Using PBE in VASP 6.6.1, I calculate the minimum direct gap of 15 crystals that contain tantalum one at a time until one reaches 2.045 eV within 0.100 eV. Earlier calculations provide the formation energy for all candidates, as follows.

| candidate | formation energy (eV/atom) |
|---|---|
| Ta2Sn2Pb4O13 (Imm2) | -1.9619 |
| CaHfTa2O8 (P2) | -3.1355 |
| Ta2Ge2O7 (Fd-3m) | -2.1168 |
| KScTaBiO6 (P4mm) | -2.1920 |
| TaNbS5 (Cm) | -0.6826 |
| ScTaSi2O8 (I-4) | -2.8704 |
| TaVSe5 (Pmn2_1) | -0.4099 |
| LuTa2BiSe8 (Cm) | -0.6654 |
| NaLiTaNbS6 (R3) | -0.9193 |
| Ba2LaTaO6 (C2/m) | -3.1012 |
| Ta2Zn2O7 (Fd-3m) | -2.1690 |
| LiTaO3 (Amm2) | -2.6387 |
| Ba2TaAsO6 (Fm-3m) | -2.4968 |
| ScTaO4 (Pbcn) | -3.1237 |
| YTaPb2S6 (C2/m) | -0.9829 |

Earlier results for crystals that contain tantalum show that those with a higher formation energy mostly have a smaller value of minimum direct gap. I use this to choose the next candidate.

First I calculate Ta2Zn2O7 and get 1.893 eV.

That is too low, so I take a crystal with a lower formation energy next: KScTaBiO6, whose formation energy is -2.1920 eV/atom. It gives 2.084 eV.

This crystal meets the target, and I end the search.